For SiO2 (rutile) I wanted the biaxial strain in the (100) plane at which the minimum direct gap reaches 8.15 eV, within 0.03 eV. I searched for it with G0W0@PBE calculations in VASP 6.6.1. I took the crystal structures as relaxed with PBEsol and did not relax them again. The settings are limited to -1, -0.5, 0, +0.5 and +1 %, so any run has to use one of them.

The first run, at -0.5 %, gave 8.30 eV. The value is too high, and one run alone does not show the direction. A second run at -1 % gave 8.45 eV.

Following a straight line through the last two runs leads to about 0.00 %. The nearest available setting, 0 %, gave 8.17 eV. Since this lies within the tolerance, no further runs were needed. The search took three runs in total.